For Al3Ni2Ru (Cmmm), the share of Ni replaced by Pt is sought at which the density of states near the Fermi level comes to 0.335 states/eV per atom within 0.005 states/eV per atom. The runs use SCAN in VASP. The crystal structures were relaxed with r2SCAN beforehand. Calculations are available only at the following settings: 0, 25, 50, 75 and 100 %.

The first run, at 50 %, gives 0.348 states/eV per atom. The value is too high. With only one run the direction is unknown, so a second run follows at 100 %, giving 0.285 states/eV per atom. Since the results at 50 % and 100 % bracket the target, a run at 75 % comes next and gives 0.335 states/eV per atom. The target of 0.335 states/eV per atom is thus met within the tolerance, and the search stops here.

The runs described above are listed below in the order in which they were made.

| share replaced (%) | DOS within 0.4 eV of the Fermi level (states/eV per atom) |
|---|---|
| 50 | 0.348 |
| 100 | 0.285 |
| 75 | 0.335 |